### Effective hole mass search among crystals that contain selenium

Candidates: 9 crystals that contain selenium. Target effective hole mass 0.19 mₑ ± 0.01 mₑ. One calculation per candidate, rev-vdW-DF2, VASP. Before the runs, all structures had been relaxed with r2SCAN. Earlier calculations give the following band gap for the candidates.

| candidate | band gap (eV) |
|---|---|
| HfSe2 (Pca2_1) | 0.77 |
| ZrHf3Se8 (P1) | 0.67 |
| Zn2TeSe (P3m1) | 0.40 |
| ZrSe2 (Pca2_1) | 0.62 |
| CdPbSe2 (P6_3mc) | 1.02 |
| Zn2SeS (P3m1) | 1.41 |
| ZrHfSe4 (Pc) | 0.68 |
| Zr3HfSe8 (P1) | 0.62 |
| Al2CuAsSe2 (I-4m2) | 0.73 |

The choice of candidates relies on earlier results for crystals that contain selenium, in which a larger band gap has mostly come with a larger effective hole mass.

Start with ZrSe2: 0.30 mₑ. Above target. The next candidate, Zn2TeSe, has a smaller band gap of 0.40 eV and returns 0.19 mₑ. That meets the target of 0.19 mₑ, so this crystal is the one looked for. Stopped after two runs.